For Si7Ge4Sn (Cm), we look for the biaxial strain in the (010) plane that brings the volume per atom to 21.398 Å³, allowing a tolerance of 0.050 Å³. Each run is a calculation with r2SCAN in VASP 6.6.1. We should keep in mind that runs can only be made at the following settings: -3, -2, -1 and 0 %.

The first calculation is done at 0 %. It gives 22.089 Å³. The value so far is too high. Since stretching a crystal usually gives it more volume, the next setting should lie on the side this indicates, and so we take -1 %, which gives 21.748 Å³. From a linear estimate based on the last two runs, the target should lie near -2.0 %. The run at -2 %, as close as the settings allow, gives 21.421 Å³. This result is within the tolerance, so the search is finished.